## Young's modulus across crystals that contain selenium: a targeted search

This experiment searches 13 crystals that contain selenium for a Young's modulus of 278 GPa, with a tolerance of 9 GPa. The Young's modulus of each candidate is obtained separately with MACE-MPA-0 in MACE.

For each candidate, the volume per atom is already available from previous calculations, as follows.

```
candidate	volume per atom (Å³)
MgPbTeSe (R3m)	28.258
Cd2Pb2Te2SeS (Pm)	32.891
BeCd5Se3S3 (P3m1)	25.956
Sn4PbSe5 (I4/mmm)	28.174
MnZn5Te4Se2 (Cm)	27.974
WSeO6 (Fm-3m)	12.858
BeSeO4 (I-4)	13.625
ZnHgSe2 (P3m1)	27.156
GaCd2AgSe4 (I-42m)	28.023
IrRuSe4 (P2_1/c)	18.321
Hg6SeS5 (P3m1)	27.765
Zn6Se5S (C2/m)	18.793
ZnCd3SeS3 (Amm2)	25.589
```

Earlier work on crystals that contain selenium shows that a larger volume per atom is mostly found together with a lower Young's modulus, and this is used to direct the search.

The first candidate is Cd2Pb2Te2SeS, and its Young's modulus comes out at 21 GPa. Below target. Next: BeSeO4, smaller volume per atom (13.625 Å³). Result: 68 GPa. Too low. Moving to a smaller volume per atom, the search takes WSeO6, whose volume per atom is 12.858 Å³, and obtains 282 GPa. This crystal is therefore the one sought, and no further candidates are examined.